To find a crystal with a density of 7.5 g/cm³, within 0.2 g/cm³, among 10 crystals that contain arsenic, we calculate the density of the candidates one by one, with PBE in Quantum ESPRESSO 7.5.

The mean atomic mass is already known for each candidate, as listed below.

| candidate | structure | mean atomic mass (u) |
|---|---|---|
| Al3As2P | I-4m2 | 43.6 |
| ScGa2B3As6 | P3m1 | 55.5 |
| AlGaIn2As3P | P3m1 | 72.8 |
| MnCoAs2 | Pmn2_1 | 65.9 |
| LiAgSnAs2 | P-4m2 | 76.7 |
| LaZn2InAs | P4/nmm | 91.9 |
| BaPd2As2 | C2/m | 100.0 |
| In4SbAsP2 | Cm | 89.7 |
| Ca3NbAs2C | P-6m2 | 53.6 |
| Al2AsP | Pm | 40.0 |

Earlier results for crystals that contain arsenic show that those with a higher mean atomic mass mostly have a higher density, and this guides the choice. The search begins with Ca3NbAs2C, whose density turns out to be 3.9 g/cm³. Since the value is too low, we pick a candidate with a higher mean atomic mass. That is BaPd2As2, at 100.0 u, which yields 7.6 g/cm³. This is the crystal we were looking for, and the search ends here.